# Finding the biaxial strain in the (0001) plane that sets the strain normal to the plane of ReW3Se4S4 (P3m1)

Calculations with PBE+D3(BJ) in GPAW are used to locate the biaxial strain in the (0001) plane at which the strain normal to the plane of ReW3Se4S4 (P3m1) equals 1.20 % to within 0.10 %. Runs are available only at -2, -1, +1 and +2 %.

The first run, at +1 %, gives -0.61 %. The result so far is too low. Since a crystal that is stretched in a plane usually gets thinner across it, the next run uses -1 %, which gives 0.57 %.

A linear estimate from the last two runs puts the target near -2.1 %. The closest setting available is -2 %, and it yields 1.16 %. This meets the target of 1.20 % within the allowed deviation. No further runs are needed.